We look for the biaxial strain in the (001) plane that gives BeS2 (Cccm) a band gap of 0.832 eV, within 0.006 eV. Each run is a PBEsol calculation in GPAW. Runs were possible at a fixed set of settings only. These were 0, +1.5, +3 and +4.5 %.

A first calculation at +4.5 % gives 0.814 eV.

With +3 %, the value is 0.829 eV. This setting comes next because the first run, at one end of the range, gave a value that was too low. Only one side was left to try.

That is within the tolerance, and the search ends.